Goal: a mean nearest-neighbour distance of 1.790 Å, within 0.030 Å, among 11 crystals of space group Cm. One candidate per run, calculated with MACE-MPA-0+D3(BJ) in MACE.

The mean atomic mass of each candidate is already known:

```
candidate     mean atomic mass (u)
In8Se7S                         94
Ti2Si2SN4O                      26
GePbN2O                         65
GdAlGa2O6                       42
Li3TaNb2O9                      35
W2SeS3                          90
Zn3Cd5Te8                      111
TaNb2P3                         77
MnCdS2                          58
Al2Ga3InAs6                     69
BiSb3Te3SeS2                   110
```

In earlier results on crystals of space group Cm, mean atomic masses and mean nearest-neighbour distances mostly rise together, a higher mean atomic mass going with a larger mean nearest-neighbour distance. The search relies on this. In8Se7S comes first and gives 2.636 Å. The result lies above the target, so the search moves to a lower mean atomic mass. Ti2Si2SN4O, at 26 u, gives 1.786 Å. This crystal is the one sought, and the search ends.